Which of 11 crystals of two elements has a band gap of 6.3 eV, to within 0.2 eV? I answer it with PBE+D3(BJ) in VASP 6.6.1, one candidate after another. For the structures, I rely on relaxations done with PBEsol before the present calculations. I start from the known mean atomic mass of the candidates, listed here.

| candidate | structure | mean atomic mass (u) |
|---|---|---|
| LaZn2 | P6/mmm | 89.89 |
| Si3N4 | I-43d | 20.04 |
| CdSe | zinc blende | 95.69 |
| SnO2 | P6_222 | 50.24 |
| GaP | wurtzite | 50.35 |
| CuS | P6_3/mmc | 47.80 |
| CaGe2 | R-3m | 61.78 |
| CO2 | P3_121 | 14.67 |
| SiC | zinc blende | 20.05 |
| CdSe | rock salt | 95.69 |
| Si3N4 | Fd-3m | 20.04 |

I let earlier results for crystals of two elements guide the choice. In those, the band gap is mostly smaller where the mean atomic mass is higher.

First comes GaP. Its band gap is 1.4 eV. Since the result lies below the target, I pick CO2, whose mean atomic mass is lower at 14.67 u. It gives 6.2 eV. This meets the target 6.3 eV within the tolerance, and the search ends with this crystal.